For CdSe (wurtzite), the goal is a volume per atom of 26.40 Å³ within 0.04 Å³, and LDA calculations in the unnamed code are used to find the biaxial strain in the plane normal to [001] that achieves it. Runs were possible at -3, -2.4, -1.8, -1.2, -0.6 and 0 % and at no other settings, which limits the question to these points.

Starting at 0 %, the calculation returns 27.11 Å³. The value so far was too high. Because stretching a crystal usually gives it more volume, the next run used -1.2 %, which gave 26.77 Å³. Following a linear estimate of about -2.51 % from the last two runs, we take the closest available setting, -2.4 %, which gives 26.41 Å³. This meets the target of 26.40 Å³ within the tolerance, and the search stops.